We search 12 crystals that contain indium for a shear modulus of 134.68 GPa within 3.00 GPa, running MACE-MPA-0 in MACE on one candidate after another. Earlier calculations give the formation energy of each candidate, as listed below.

| candidate | formation energy (eV/atom) |
|---|---|
| Mn2In8NiCu (P422) | 0.0133 |
| Al2In3As5 (Imm2) | -0.3273 |
| GaIn5As5N (Cm) | -0.1403 |
| AlIn5As2P4 (Cm) | -0.2900 |
| La3InC (Pm-3m) | -0.3668 |
| Sc3Ga2InN6 (Cm) | -0.9390 |
| In5AsP4 (R3m) | -0.2311 |
| In3AsPN (P3m1) | 0.0064 |
| ScGa3In4N8 (Pm) | -0.3386 |
| AlInAg2Te4 (I-4) | -0.3589 |
| YSc6InN8 (Pmm2) | -1.6208 |
| GaIn2As2N (P3m1) | -0.0353 |

For crystals that contain indium, earlier results link a higher formation energy to a lower shear modulus in most cases, and the search follows this trend.

The first candidate is GaIn5As5N, with a shear modulus of 22.78 GPa.

The value undershoots, so we select YSc6InN8, whose formation energy of -1.6208 eV/atom is lower. This gives 136.76 GPa.

That value meets the target, which identifies this crystal and ends the search.